Among 9 crystals that contain antimony, the one with a minimum direct gap of 1.80 eV, within 0.09 eV, is sought. The minimum direct gap is calculated for one candidate at a time, with MS2 in VASP. The crystal structures were relaxed beforehand with r2SCAN. This is a different method. The mean atomic mass of each candidate is available beforehand. It is shown here.

| candidate | structure | mean atomic mass (u) |
|---|---|---|
| Ag6SbPS6 | R3 | 70.9 |
| Ca2ScSbO6 | P4/mmm | 34.3 |
| Zn2SiGeSb4 | Pc | 89.8 |
| AlIn2SbAs2 | Imm2 | 88.0 |
| BiSbO3 | R-3 | 75.7 |
| ScSbO3 | R-3 | 42.9 |
| K2Sb4S7 | C2/c | 60.7 |
| InSbO4 | P3_121 | 50.1 |
| MgSb2O6 | P4_2/mnm | 40.4 |

It has been found for crystals that contain antimony that, where the mean atomic mass is higher, the minimum direct gap is mostly smaller. This guides the search. The search begins with Ca2ScSbO6. It gives 2.06 eV. This is too high. So a crystal with a higher mean atomic mass is taken next: MgSb2O6, with 40.4 u. It gives 1.80 eV. With this crystal, the search is complete after two runs.